Here the question is which crystal among 14 crystals that contain arsenic reaches a mean nearest-neighbour distance of 2.575 Å, within 0.020 Å. We calculate the mean nearest-neighbour distance candidate by candidate with AM05 in SIESTA 5.4.2. Below you find the mean atomic mass of each candidate, taken as known before the search starts.

\begin{tabular}{lrr}
\hline
candidate & structure & mean atomic mass (u) \\
\hline
GaAlAs2 & R3m & 61.6 \\
GaIn4As4P & I-4m2 & 86.0 \\
Ca3AsCl3 & Pm-3m & 43.1 \\
AlAs & Pa-3 & 51.0 \\
AlAs & wurtzite & 51.0 \\
GaInAs2 & P-4m2 & 83.6 \\
NaAsTeSe & P3m1 & 76.1 \\
SnAs & rock salt & 96.8 \\
In4As2PN & Cm & 81.8 \\
Ga3InAsN3 & P3m1 & 55.1 \\
SbAs & R3m & 98.3 \\
Ga4InAs5 & Imm2 & 76.8 \\
Sn4As & I4/mmm & 110.0 \\
NbAs2 & Pa-3 & 80.9 \\
\hline
\end{tabular}

The choice of candidates is guided by earlier results for crystals that contain arsenic, in which a higher mean atomic mass mostly comes with a larger mean nearest-neighbour distance. We begin the search with GaInAs2, obtaining a mean nearest-neighbour distance of 2.534 Å. Too low. A crystal with a higher mean atomic mass should bring us closer, so we try GaIn4As4P with 86.0 u, which gives 2.584 Å. This crystal is therefore the one we were looking for, and the search ends here.